This workflow searches for the share of Mo replaced by Au that brings the density of Mo (bcc) to 10.0 g/cm³ (tolerance 0.3 g/cm³). Each run is a MACE-MPA-0 calculation in MACE. Calculations can be carried out only at 0, 25, 50 and 75 %, so any answer is restricted to these settings.

A first calculation at 25 % returns 12.2 g/cm³. The value is above the target. With only one point, the direction is not yet known, so the next run is at 50 %, giving 14.2 g/cm³. Since the result moved away from the target, 0 %, on the opposite side, is tried next and gives 10.2 g/cm³. The result is close enough to 10.0 g/cm³, and the search stops here after three runs.